Here we search among 13 films that contain hafnium for one with a density of states near the Fermi level of 0.159 states/eV per atom, within 0.030 states/eV per atom. Each candidate is calculated in turn with r2SCAN in the unnamed plane-wave code.

The following table summarises what earlier calculations tell us about the mean nearest-neighbour distance of each candidate.

\begin{tabular}{lrrr}
\hline
candidate & crystal structure & film & mean nearest-neighbour distance (Å) \\
\hline
HfTi5N6(100) & C2/m & 6.5 Å & 2.0883 \\
HfTaNbC3(010) & Imm2 & 9.0 Å & 2.1684 \\
HfWN2(11-20) & P-6m2 & 8.7 Å & 2.1180 \\
Hf4ZnAu(110) & – & 9 Å, Zn at the surface & 2.8634 \\
HfRh3(111) & Cu3Au type & 4.5 Å & 2.6352 \\
HfSn2(0001) & – & 13 Å, Sn at the surface & 2.9560 \\
Hf2AlN(11-20) & P6\_3/mmc & 7.9 Å & 2.2998 \\
LiHf2Cd(110) & – & 9 Å, Li at the surface & 2.9224 \\
Y4HfN5(110) & I4/m & 21.3 Å & 2.3005 \\
HfC(110) & rock salt & 9.9 Å & 2.2094 \\
HfB2(10-11) & P6/mmm & 19.2 Å & 2.0228 \\
Hf3N2(11-20) & R-3m & 6.4 Å & 2.1346 \\
HfVSi4(010) & Amm2 & 8.9 Å & 2.4720 \\
\hline
\end{tabular}

Earlier results for films that contain hafnium show that those with a larger mean nearest-neighbour distance mostly have a higher density of states near the Fermi level, and we use this to guide the choice.

We start with Y4HfN5(110), which gives 0.204 states/eV per atom.

To bring the result down, we choose Hf2AlN(11-20), whose mean nearest-neighbour distance is smaller at 2.2998 Å. The calculation gives 0.517 states/eV per atom.

With Hf2AlN(11-20), the result went away from the target, contrary to the rule of thumb. Clearly the mean nearest-neighbour distance is not the whole story, but we continue. To bring the result down, we choose HfB2(10-11), whose mean nearest-neighbour distance is smaller at 2.0228 Å. The calculation gives 0.148 states/eV per atom.

So this is the crystal in question, and no further candidates need to be checked.